The aim was to find the biaxial strain in the (100) plane at which the minimum direct gap of Si2GeSn3N8 (Pm) reached 1.740 eV, within 0.005 eV. This was determined by calculations with r2SCAN in VASP. At no setting other than -0.75, 0, +0.75 and +1.5 % was a run possible.

The run at +1.5 % came first and gave 1.646 eV. The value from the first run was too low, and that run had already used a setting at the limit of the range. This left settings on one side only. The run with 0 % gave 1.721 eV. The result had moved toward the target without reaching it, so −0.75 %, further in the same direction, was tried next and gave 1.742 eV. This was within the tolerance, and the search ended.

The runs described above are listed below in the order in which they were made.

```
strain (%)	minimum direct gap (eV)
1.5	1.646
0	1.721
-0.75	1.742
```